Among 8 crystals of two elements, we look for one whose volume per atom comes to 17.83 Å³, with a tolerance of 0.20 Å³. We compute the volume per atom candidate by candidate, using SevenNet-0 in SevenNet.

The table below lists the known mean atomic mass of each candidate.

```
candidate   structure  mean atomic mass (u)
CoCu2       CdI2 type                    62
In3Ag        P6_3/mmc                   113
NbGe        rock salt                    83
SiSn            I-4m2                    73
SiO2           I4/mmm                    20
ZrZn3      Cu3Au type                    72
ScCd3        P6_3/mmc                    96
ZrS         rock salt                    62
```

For crystals of two elements, earlier results link a higher mean atomic mass to a larger volume per atom in most cases, and this guides the choice.

The search opens with CoCu2, which gives 11.34 Å³.

The value falls short of the target. We therefore try ScCd3, which has a higher mean atomic mass of 96 u, and obtain 21.74 Å³.

A straight line through the last two results places the target at a mean atomic mass of about 83 u. Of the remaining candidates, NbGe comes closest (83 u), and it gives 17.65 Å³.

The result falls within the tolerance, so this is the crystal the search is after.